Goal: find a crystal among 9 crystals that contain gallium with a density of 7.532 g/cm³ ± 0.200 g/cm³. Each candidate gets its own MACE-MPA-0 run in MACE 0.3.16.

The candidates, with their mean atomic mass, which is known already:

```
candidate   structure  mean atomic mass (u)
AlGa2Au3O6       C2/m                  71.1
YSc2GaSiO8         Cm                  31.1
Al2GaBP4           Pm                  32.3
GaInAsP          Pmm2                  72.6
LaGaInPd         Cmmm                 107.5
Y4GaAgHg2        R-3m                 116.8
Al4GaAs2P3         Cm                  42.0
Ga3AlAs4           Cm                  67.0
ScGaPN          I-4m2                  39.9
```

Guide for the choice: in earlier results for crystals that contain gallium, those with a higher mean atomic mass mostly also have a higher density.

Candidate 1 is YSc2GaSiO8, with a density of 4.249 g/cm³. The result is below the target, so the next candidate should have a higher mean atomic mass. GaInAsP has 72.6 u and comes out at 4.808 g/cm³. That's too low, so next is a crystal with a higher mean atomic mass: LaGaInPd, at 107.5 u. It gives 7.597 g/cm³. So this crystal is the one, and no further candidates need checking.